At which biaxial strain in the (001) plane does the density of Ca3SbAs (Pmm2) reach 2.755 g/cm³, within 0.006 g/cm³? Calculations with LAK in VASP answer this. Sampling is restricted to -1, 0, +1 and +2 %, with nothing in between.

A first calculation at +1 % returns 2.794 g/cm³. Next is +2 %, chosen because stretching a crystal usually lowers its density and the value so far is too high. It gives 2.756 g/cm³. The target of 2.755 g/cm³ is met within the tolerance, and the search is complete after two runs.